### On the dependence of the volume per atom of SiO2 (P6_222) on biaxial strain in the (0001) plane

At which biaxial strain in the (0001) plane does the volume per atom of SiO2 (P6_222) reach 14.38 Å³, within 0.02 Å³? Calculations with Tersoff in LAMMPS 22 Jul 2025 are used to answer this. Calculations are available at -2, -1, 0, +1 and +2 % and at no other settings.

The first run, at 0 %, gives 14.28 Å³. It is known that stretching a crystal usually gives it more volume. Given a value that is too low, the search turns to +2 %, where the result is 14.48 Å³. A linear estimate from the last two results puts the target near +1.0 %. The closest setting that can be used is +1 %, where the result is 14.39 Å³. Here the result agrees with the target of 14.38 Å³ to within the tolerance, and the search closes after three runs.